### Finding the biaxial strain in the (001) plane that gives Al2O3 (C2/m) the wanted minimum direct gap

We look for the biaxial strain in the (001) plane at which Al2O3 (C2/m) has a minimum direct gap of 3.73 eV, within 0.05 eV, and run PBE calculations in SIESTA to find it. The workflow accepts only 0, +1.5, +3 and +4.5 % as settings, so the answer has to come from this list.

The first run, at 0 %, gives 4.66 eV. Our first run sits at an extreme setting, and its value comes out too high. Only settings on one side remain, so we try +3 % next, which gives 4.07 eV. A straight line through the last two runs reaches the target at about +4.7 %. The nearest available setting is +4.5 %, which gives 3.74 eV. That is within the tolerance, so no further runs are needed.